This entry searches 11 crystals of three elements for one whose formation energy is -0.3099 eV/atom to within 0.0700 eV/atom. Candidates are calculated one after another with PBE, using Quantum ESPRESSO.

Values of the mean nearest-neighbour distance from earlier calculations are available for all candidates and are shown below.

| candidate | structure | mean nearest-neighbour distance (Å) |
|---|---|---|
| AlIn6Sb7 | R3 | 2.8083 |
| ZrSiO4 | P-42_1m | 1.8461 |
| SiGe2Sn3 | P3m1 | 2.5999 |
| BiSbS3 | Immm | 2.6492 |
| ZrHf3N4 | I4/mmm | 2.2642 |
| Ga2In3As5 | Cm | 2.5654 |
| Al3Cu3Ru2 | P-6m2 | 2.4609 |
| NaReS4 | I4_1/amd | 2.2824 |
| LiZnN | half-Heusler | 2.1289 |
| SiPb3O | Pm-3m | 2.7052 |
| Ag3AsO4 | P-43n | 1.9810 |

For crystals of three elements, earlier calculations indicate that where the mean nearest-neighbour distance is larger, the formation energy is mostly higher as well. This trend steers the search.

The calculation for SiPb3O, the first candidate, yields a formation energy of -0.0299 eV/atom. The value is too high, which points to a smaller mean nearest-neighbour distance. The next choice, BiSbS3 at 2.6492 Å, yields -0.0032 eV/atom. The rule of thumb fails for BiSbS3, whose result lies further from the target than before. Evidently the mean nearest-neighbour distance is not the only factor, and the search proceeds. To bring the result down, a crystal with a smaller mean nearest-neighbour distance is needed, and Ga2In3As5, with a mean nearest-neighbour distance of 2.5654 Å, gives -0.2698 eV/atom. With this the result falls inside the tolerance, which identifies the crystal that was looked for.